Among 15 crystals that contain dysprosium, we look for one whose formation energy comes to −3.496 eV/atom, allowing 0.100 eV/atom. The formation energy is obtained with MACE-MPA-0 in MACE, candidate by candidate. Earlier calculations give the volume per atom of each candidate, as listed in the following table.

| candidate | structure | volume per atom (Å³) |
|---|---|---|
| Dy3AlN | Pm-3m | 21.843 |
| SrCaDySbO6 | F-43m | 14.564 |
| RbDyPdO3 | Imm2 | 15.295 |
| DyAl2 | cubic Laves | 20.360 |
| DyBi | CsCl type | 29.512 |
| LaDyRu6BC3 | P-6m2 | 13.081 |
| DyNiSb | half-Heusler | 21.464 |
| DyAlO3 | R-3c | 10.284 |
| DyBi | rock salt | 31.750 |
| DyGaO3 | R3c | 11.689 |
| KDyTe2 | R-3m | 36.185 |
| DyNbO4 | P2/c | 12.634 |
| DyNbO4 | I4_1/amd | 15.109 |
| DyAuGe | P6_3mc | 21.137 |
| DyTaO4 | P2/c | 12.600 |

In the search that follows, one guide is the trend seen earlier for crystals that contain dysprosium: where the volume per atom is larger, the formation energy is mostly higher as well.

The first candidate is RbDyPdO3, whose formation energy comes out at −1.883 eV/atom. Being too high, the value points to a smaller volume per atom. Accordingly, DyAlO3 (10.284 Å³) is calculated next, giving −3.467 eV/atom. This crystal is the one sought, and the search ends after two runs.